For Li2S (antifluorite), the aim is to find the thickness of a film with (110) faces at which the ionisation energy comes to 5.555 eV, within 0.010 eV, using r2SCAN calculations in GPAW 26.7.0. Only the settings 4, 6, 8.1 and 10.1 Å were available for the runs.

Starting at 8.1 Å, the calculation gives 5.615 eV. The value is too high. Which way to move is not yet known from one run, so 10.1 Å is tried next and gives 5.646 eV. With the last step in the wrong direction, 6 Å on the other side comes next, giving 5.551 eV. This is within the tolerance, so the search ends here.